# Search over share of Na replaced by K for a target volume per atom in NaF (rock salt)

At which share of Na replaced by K does the volume per atom of NaF (rock salt) reach 14.352 Å³, within 0.300 Å³? Calculations with PBEsol in Quantum ESPRESSO answer this. Sampling is restricted to 0, 25, 50, 75 and 100 %, with nothing in between.

The search begins at 75 %, with a result of 17.368 Å³. One point cannot show which way lowers the value, so a second run is made at 50 %: 16.049 Å³. By a linear estimate, the target lies at about 18 %. Running at the nearest setting, 25 %, yields 14.475 Å³. The target of 14.352 Å³ is met within the tolerance, and the search is complete after three runs.